The goal is an elastic constant C13 of 24.33 GPa, within 3.00 GPa, among 13 crystals that contain germanium. Each candidate is calculated in turn, using PET-OMat-S in UPET. Below, each candidate is listed with its volume per atom from earlier calculations.

```json
[
  {"candidate": "PdPtSiGe", "structure": "P4mm", "volume per atom (Å³)": 15.567},
  {"candidate": "NaRhGe3", "structure": "I4mm", "volume per atom (Å³)": 19.860},
  {"candidate": "TiNi6SiGe5", "structure": "P-6m2", "volume per atom (Å³)": 13.098},
  {"candidate": "PdRuGe", "structure": "half-Heusler", "volume per atom (Å³)": 16.263},
  {"candidate": "YV3Mn3Ge6", "structure": "P6mm", "volume per atom (Å³)": 15.039},
  {"candidate": "TiNiPd2Ge2", "structure": "P-6m2", "volume per atom (Å³)": 14.780},
  {"candidate": "NiPdGe", "structure": "P3m1", "volume per atom (Å³)": 14.070},
  {"candidate": "CoNiSi2Ge2", "structure": "R3m", "volume per atom (Å³)": 14.146},
  {"candidate": "SiGe4Sn", "structure": "P3m1", "volume per atom (Å³)": 25.201},
  {"candidate": "Co2Pt2SiGe", "structure": "P-6m2", "volume per atom (Å³)": 13.450},
  {"candidate": "Si4GeC3", "structure": "P-4m2", "volume per atom (Å³)": 12.571},
  {"candidate": "ZrHf2Ge2O10", "structure": "R3m", "volume per atom (Å³)": 10.383},
  {"candidate": "CoPdGe", "structure": "P4/nmm", "volume per atom (Å³)": 13.857}
]
```

Among crystals that contain germanium, a larger volume per atom has mostly gone with a lower elastic constant C13 in earlier results, and the search uses this as a guide.

1. The first candidate is YV3Mn3Ge6, with an elastic constant C13 of 70.12 GPa.
2. Too high. Moving to a larger volume per atom, we try NaRhGe3 (19.860 Å³) and get 69.39 GPa.
3. The value lies above the target. Next is SiGe4Sn, whose volume per atom of 25.201 Å³ is larger, and it gives 24.87 GPa.

The search is therefore over: this crystal meets 24.33 GPa.